### Searching crystals of space group C2/m for a given effective electron mass

This section looks for one among 11 crystals of space group C2/m with an effective electron mass of 0.458 mₑ, within 0.030 mₑ. Candidates are calculated one at a time with GLLB-SC in GPAW. The structures used here come from an earlier relaxation with rev-vdW-DF2.

Below, the minimum direct gap of each candidate is given. All values stem from earlier calculations.

| candidate | minimum direct gap (eV) |
|---|---|
| GeSnBi4Se8 | 0.7 |
| CdSnBr4 | 4.0 |
| GeSnBi4S8 | 1.2 |
| SnPbCl4 | 4.6 |
| GeSnBi4Te8 | 0.8 |
| GeSnSb4Te8 | 0.3 |
| PtSn3Se8 | 1.3 |
| BaSn2PbF8 | 6.5 |
| GeSn3O4 | 3.2 |
| SnPbBr4 | 3.8 |
| CdSn3O4 | 1.3 |

Earlier results for crystals of space group C2/m show that those with a larger minimum direct gap mostly have a larger effective electron mass. This guides the choice.

PtSn3Se8 is the first candidate. Its effective electron mass is 0.367 mₑ.

This falls short of the target. The next crystal, GeSn3O4, has a larger minimum direct gap of 3.2 eV. Its result is 0.448 mₑ.

GeSn3O4 gives 0.448 mₑ, which meets the target.